Determination of the strain along [001] under uniaxial stress at which NiSi2 (fluorite) attains a prescribed Fermi velocity

It is asked at which strain along [001] under uniaxial stress the Fermi velocity of NiSi2 (fluorite) reaches 6.575 ×10⁵ m/s, within 0.006 ×10⁵ m/s. The question is answered by calculations with PBE in FLEUR MaX-R8.1. The crystal structures had been relaxed beforehand with PBEsol. The settings open to calculation are restricted to -3, -2, -1 and 0 %.

A value of 6.524 ×10⁵ m/s results from the first run, at −2 %. Because the value is too low and the direction of the required change is not yet known, a second calculation is performed at −3 %. The result is 6.483 ×10⁵ m/s.

If the last two runs are joined by a straight line, the target is reached at about −0.8 %. The nearest setting that can be used is −1 %, where the value is 6.571 ×10⁵ m/s. This is within the tolerance, and the search ends.